Selecting crystals of space group P4mm by mean nearest-neighbour distance

The mean nearest-neighbour distance of 16 crystals of space group P4mm is calculated one by one with PBEsol in VASP until one comes to 2.6217 Å within 0.0300 Å.

For every candidate the mean atomic mass is available beforehand:

| candidate | mean atomic mass (u) |
|---|---|
| ZnIrRuSn | 119 |
| CaNbNO2 | 36 |
| AlGaFePd | 65 |
| Al3NiCuRh | 51 |
| Sr2ZrSnO6 | 48 |
| Fe4Co2NiPd | 63 |
| Zn2Fe3Co3C2 | 50 |
| Fe2Co3Au3 | 110 |
| TiCuAgW | 101 |
| Fe6CoNi2Pt | 71 |
| CuAgIrRu | 116 |
| ScGe2SbTe2 | 95 |
| Al2NiCu | 44 |
| ZrSiPb2O6 | 63 |
| LaLuCu2Te2O2 | 91 |
| Co3NiPtRu5 | 94 |

In earlier results for crystals of space group P4mm, those whose mean atomic mass is higher mostly have a larger mean nearest-neighbour distance. The selection follows this rule, restricted to crystals of space group P4mm. A first calculation for Co3NiPtRu5 yields 2.5409 Å. Too low: the search moves to a higher mean atomic mass, choosing Fe2Co3Au3 (110 u). The result is 2.5097 Å. The result for Fe2Co3Au3 moved away from the target, against the rule of thumb, so the mean atomic mass is not all that counts. The search continues. The next candidate, ZnIrRuSn, has a higher mean atomic mass of 119 u and gives 2.6569 Å. Drawing a straight line through the last two results gives a mean atomic mass near 117 u. CuAgIrRu, with 116 u, is the closest left and gives 2.6231 Å. This crystal is the one that was looked for. No further candidates are checked.